Calculations with r2SCAN+rVV10 in VASP seek the biaxial strain in the (0001) plane at which the volume per atom of WMoSe2S2 (P-6m2) equals 19.032 Å³, within 0.090 Å³. Runs can be made at -3, -1.5, 0, +1.5 and +3 % only.

At 0 %, the first result is 19.318 Å³. The result so far was too high. Since stretching a crystal usually gives it more volume, the next run used -1.5 %. It gave 18.867 Å³. The results for -1.5 % and 0 % lie on either side of the target of 19.032 Å³. These two settings are neighbours, so no setting between them is available. Neither result is within the tolerance. The nearer one is -1.5 %, at 18.867 Å³. A straight line between them gives about -1.0 %.